**Finding the right density among crystals that contain nickel**

This search goes through 16 crystals that contain nickel looking for a density of 7.904 g/cm³ (tolerance 0.200 g/cm³). Each candidate is calculated on its own, using MACE-MPA-0 in MACE 0.3.16. Here is the mean atomic mass for every candidate, known before the search:

```
candidate             mean atomic mass (u)
LuNi4Sn (F-43m)                      88.08
Fe3Ni2Re3 (Amm2)                    105.44
ZnNi12Ge3 (Im-3m)                    61.72
Ni2PdPtSi2Ge2 (Pm)                   77.54
Fe3Co2Ni (Cmmm)                      57.35
NiIrSiGe (Pm)                        87.91
HfCoNiSi2 (P4_2/mmc)                 70.46
TiNbNi4 (F-43m)                      62.59
SrNi2Ge2 (I4/mmm)                    70.05
NiC (Cmcm)                           35.35
TiNi3 (Cu3Au type)                   55.99
Ni2Pt2SiGe (P-6m2)                  101.38
In3NiPd (P3m1)                      101.91
MnFeNi (I4mm)                        56.49
Co4Ni8PdPt (P2/m)                    71.91
Nb3NiSi4 (Pm)                        56.22
```

Earlier work on crystals that contain nickel suggests a rule of thumb: where the mean atomic mass is higher, the density is mostly higher too. We follow it here.

Starting with NiC: 7.262 g/cm³. That falls short. Trying a higher mean atomic mass with Nb3NiSi4 (56.22 u) gives 6.395 g/cm³. The result for Nb3NiSi4 goes against the guide, so there is more at play than mean atomic mass. We keep going. We are too low. A crystal with a higher mean atomic mass should help. HfCoNiSi2 has 70.46 u and gives 8.624 g/cm³. From a straight line through the last two results, we'd want a mean atomic mass near 65.86 u. TiNbNi4 comes nearest (62.59 u) and gives 8.052 g/cm³. That matches 7.904 g/cm³ within the tolerance, so this is our crystal.